### Volume per atom of LaNdO3 (P3m1) as a function of biaxial strain in the (0001) plane

At which biaxial strain in the (0001) plane does the volume per atom of LaNdO3 (P3m1) come to 15.91 Å³? The answer is found by calculations with PBE in VASP. A deviation of up to 0.01 Å³ is accepted. The available settings are limited to -1, -0.5, 0, +0.5 and +1 %.

The starting setting is 0 %. The calculated value there is 15.99 Å³. The value so far is too high. Since stretching a crystal usually gives it more volume, the next setting is taken from the side this points to. That setting is -0.5 %. It gives 15.92 Å³. This value lies within the tolerance. The search is complete after two runs.